This report tracks a search among 14 crystals that contain sulfur for a minimum direct gap of 0.29 eV within 0.06 eV, using WC in Quantum ESPRESSO, one candidate per run. Before these calculations, all structures had been relaxed with PBEsol. The mean atomic mass is available for all candidates:

| candidate | structure | mean atomic mass (u) |
|---|---|---|
| BaHfS3 | P4mm | 82.40 |
| AlCuS2 | I-42d | 38.66 |
| ZnS | P6_3/mmc | 48.72 |
| Zn2Cd3TeS4 | I-4m2 | 72.38 |
| HfS2 | rutile | 80.87 |
| Ge2SnSe2S | P3m1 | 75.66 |
| KBiS2 | R-3m | 78.05 |
| InS | Pnnm | 73.44 |
| Cd2HgSeS2 | I-4m2 | 94.75 |
| K4HgCS | R3m | 57.29 |
| Zn2SeS | R3m | 60.45 |
| Zn4TeS3 | P-4m2 | 60.66 |
| MgS | P6_3mc | 28.18 |
| HgSnS2 | P3m1 | 95.86 |

In earlier results for crystals that contain sulfur, the minimum direct gap is mostly smaller where the mean atomic mass is higher. This is used to pick candidates.

1. Run 1, K4HgCS: 0.43 eV.
2. Above target. The next candidate, Zn4TeS3, has a higher mean atomic mass of 60.66 u and gives 1.11 eV.
3. With Zn4TeS3, the value moved away from the target despite the guide, so mean atomic mass does not account for everything. Further candidates follow. Since the value is too high, we pick HfS2, whose mean atomic mass is higher at 80.87 u. The result is 0.28 eV.

This crystal is therefore the one looked for. Search complete after three runs.